Among 8 crystals with the zinc-blende structure, one with a band gap of 1.53 eV, within 0.06 eV, was to be found. Candidates were calculated one at a time with revPBE in VASP 6.6.1. From earlier calculations, the following values of volume per atom are available for the candidates:

\begin{tabular}{lr}
\hline
candidate & volume per atom (Å³) \\
\hline
InSb & 37.54 \\
HgTe & 38.08 \\
BeTe & 23.24 \\
GaAs & 24.30 \\
GaP & 21.25 \\
CdS & 26.92 \\
InP & 26.99 \\
CdTe & 37.50 \\
\hline
\end{tabular}

The candidates were chosen with the help of earlier results for crystals with the zinc-blende structure, in which a larger volume per atom mostly goes together with a smaller band gap.

The first candidate taken was HgTe, and its band gap came out as 0.00 eV.

Too low, so the search moved to a smaller volume per atom, choosing GaAs at 24.30 Å³. It gave 0.10 eV.

To bring the result up, GaP was taken next, as its volume per atom of 21.25 Å³ is smaller. It gave 1.52 eV.

The target of 1.53 eV is met within the tolerance, so this crystal is the one that was sought.